Using PBE+D3(BJ) in VASP, I compute the static permittivity of one candidate after another among 11 crystals that contain iodine until one is at 53.33 to within 0.50.

Here is the band gap of each candidate, as known from earlier work:

| candidate | band gap (eV) |
|---|---|
| LaYI2O2 (Imma) | 3.5 |
| Sb2S2IBr (Pmn2_1) | 1.7 |
| PbI2 (CdI2 type) | 2.2 |
| SrHI (P4/nmm) | 3.1 |
| SbI3 (P-31m) | 1.7 |
| Sn3PbI8 (P-3m1) | 1.8 |
| MgI2 (P6_3mc) | 3.4 |
| LaY3I4O4 (I4mm) | 3.4 |
| PI3 (R-3) | 1.9 |
| LaYI6 (R3) | 2.7 |
| ScI3 (P-31m) | 1.9 |

For crystals that contain iodine, earlier results suggest that when the band gap is larger, the static permittivity is mostly lower. That guides my next pick.

The first candidate is ScI3, and its static permittivity comes out as 9.59. That is too low, so next is a crystal with a smaller band gap: Sb2S2IBr, at 1.7 eV. It gives 53.24. Close enough to 53.33. This is the one.